## Search over biaxial strain in the (001) plane for a target in-plane stress in Zr2HfN3 (P2/m)

We looked for the biaxial strain in the (001) plane at which Zr2HfN3 (P2/m) has an in-plane stress of 6.277 GPa, to within 0.700 GPa, using PBE in the unnamed plane-wave code. Only the settings -1.5, -0.75, +0.75 and +1.5 % were available for the runs.

The search began at +0.75 %. The result was 3.202 GPa. Because more stretching needs more tensile stress and the last result was too low, the next setting followed directly: +1.5 %. Its run gave 6.243 GPa. That result met the target of 6.277 GPa, and no further runs were made.